# Picking a crystal by its effective electron mass: a look at crystals that contain gallium

Out of 13 crystals that contain gallium, which one comes to an effective electron mass of 0.30 mₑ, within 0.01 mₑ? We check the candidates one after another with r2SCAN in the unnamed plane-wave code.

The minimum direct gap of every candidate is known from previous calculations. Here they are:

| candidate | structure | minimum direct gap (eV) |
|---|---|---|
| Ga2Cu2Te3S | C2 | 0.77 |
| MgGa2O4 | Imma | 3.45 |
| Al5GaN6 | P31m | 4.40 |
| Ga2HgS4 | P-42m | 1.71 |
| GaAlN2 | P-6m2 | 2.42 |
| SrAlGaS4 | P4/nbm | 3.43 |
| Ga3AlN4 | P3m1 | 2.80 |
| AlGa3In2N6 | P31m | 1.66 |
| Sc4AlGaAs6 | P3m1 | 1.25 |
| LaGa2Ag3O6 | C2/m | 1.40 |
| Al2Ga3InAs6 | P31m | 0.90 |
| GaAgO2 | P3m1 | 1.82 |
| ZnAl3GaCdO8 | R3m | 3.54 |

Previous results give us a rule of thumb for crystals that contain gallium. When their minimum direct gap is larger, their effective electron mass is mostly larger too, and this guides the choice.

Our first calculation, for Ga2Cu2Te3S, gives 0.10 mₑ. Since the value falls short, we look for a larger minimum direct gap and choose Ga3AlN4, with 2.80 eV. Its result is 0.22 mₑ. The linear estimate from the last two results is a minimum direct gap of about 4.15 eV. That makes Al5GaN6, with 4.40 eV, the nearest remaining match, and it gives 0.30 mₑ. That settles it: this crystal is the one we were after.